For AlCl3 (C2/m), I look for the pressure that brings the minimum direct gap to 6.59 eV, with a tolerance of 0.01 eV. Each run is an HSE06@PBE calculation in GPAW. The crystal structures used here had already been relaxed with PBE+D3(BJ). The settings at which I am able to carry out runs are 0, 1, 2 and 4 GPa.

I start with a run at 0 GPa and obtain 6.68 eV. Since I began at an extreme setting and the value was too high, every remaining candidate lies on one side of it. I therefore move to 2 GPa and obtain 6.51 eV. From the last two runs, a straight line suggests about 1.1 GPa. I take 1 GPa, the nearest available setting, which gives 6.59 eV. This result lies within the tolerance of the target value, so no further run is needed.